Calculations with PBEsol in Quantum ESPRESSO were run one candidate at a time to find which of 12 films with (010) faces had an electron affinity of 4.878 eV, within 0.100 eV.

The table below gives the band gap for each candidate, taken from calculations made earlier.

| candidate | crystal structure | film | band gap (eV) |
|---|---|---|---|
| Mg2CdO3(010) | Immm | 6.7 Å | 1.858 |
| AlBN2(010) | Cm | 6.7 Å | 2.063 |
| Mg4ZnO5(010) | Immm | 8.4 Å | 2.814 |
| Sc2AlN3(010) | C2/c | 9.3 Å | 0.768 |
| Ga2InAsP2(010) | Cm | 6.0 Å | 0.383 |
| CsPbI3(010) | Pnma | 4.8 Å | 3.125 |
| Zn2NCl(010) | Pna2_1 | 3.6 Å | 1.945 |
| Al3AsP2(010) | Imm2 | 17.6 Å | 0.865 |
| CaPbF4(010) | P2_1/m | 3.8 Å | 5.129 |
| ZnBeTeS(010) | Cm | 7.7 Å | 2.264 |
| Ga2In2As3P(010) | Cm | 10.3 Å | 0.775 |
| Si2Ge2F(010) | – | 13 Å, H-capped, F at the surface | 0.240 |

We used a trend seen in earlier results for films with (010) faces: a larger band gap mostly went with a smaller electron affinity.

The calculation for the first candidate, Mg4ZnO5(010), gave 2.190 eV.

The value fell short of the target, so the search turned to a crystal with a smaller band gap, Si2Ge2F(010) at 0.240 eV. The result was 6.461 eV.

A straight line through the last two results put the target at a band gap of about 1.194 eV. Of the candidates left, Al3AsP2(010) came nearest, at 0.865 eV, and it gave 4.632 eV.

A linear estimate from the last two results placed the target near a band gap of 0.781 eV. The closest remaining candidate was Ga2In2As3P(010) (0.775 eV), which gave 4.199 eV.

Against expectation from the rule of thumb, the value for Ga2In2As3P(010) moved away from the target, so other factors besides band gap played a part. The search was continued. With the result too low, we chose Ga2InAsP2(010), whose band gap of 0.383 eV was smaller. Its calculation gave 4.842 eV.

The search ended with Ga2InAsP2(010), whose result of 4.842 eV met the target. It had taken five runs.